# The thickness of a film with (0001) faces at which Ag (R-3m) reaches a target mean nearest-neighbour distance

For Ag (R-3m), the thickness of a film with (0001) faces is to be found at which the mean nearest-neighbour distance comes to 2.8744 Å ± 0.0020 Å. Each setting is calculated with EAM in LAMMPS. Within this protocol, a run can be made at each of 4.9, 7.3, 14.6 and 21.8 Å, and at no setting outside this list.

The first run, at 4.9 Å, gives 2.8323 Å. At the outer end of the range, the first run fell short of the target. This leaves one direction open, and the protocol continues with 14.6 Å. The value obtained there is 2.8672 Å. The last step went the right way but not far enough, so the next run is at 21.8 Å, further on. It gives 2.8733 Å. The result lies close enough to the target of 2.8744 Å, and the search stops after three runs.